## Finding a target formation energy among crystals that contain barium

Which of these 11 crystals that contain barium reaches a formation energy of -1.7855 eV/atom, to within 0.1000 eV/atom? Candidates were calculated one by one, PBE in VASP 6.6.1.

Earlier calculations give the following volumes per atom for the candidates:

```
candidate	volume per atom (Å³)
BaSrDySbO6 (F-43m)	15.16
Ba2La3Ni3Si4 (P-62m)	24.96
BaSn2PbO6 (P4/nbm)	14.38
Ba3GaPO7 (P6_3mc)	18.49
Ba2ZrSnO6 (P4/mmm)	14.92
BaSrZr2O6 (I-42m)	14.70
Ba3Nb2PbO9 (P6_3/mmc)	17.20
Ba4TiNbSn2O12 (I4/mmm)	14.41
BaHfInGe2 (Cmmm)	25.65
BaCaLiMgZn2 (Pm)	26.02
BaPbO2 (P4/mmm)	20.16
```

Among crystals that contain barium, a larger volume per atom has mostly gone with a higher formation energy in earlier results, so the search uses that. I started with Ba3Nb2PbO9. Result: -2.6668 eV/atom. Since the value is too low, a larger volume per atom is needed. BaPbO2, with 20.16 Å³, gives -1.7369 eV/atom. That is close enough to -1.7855 eV/atom to be within the tolerance, so this crystal is the one sought.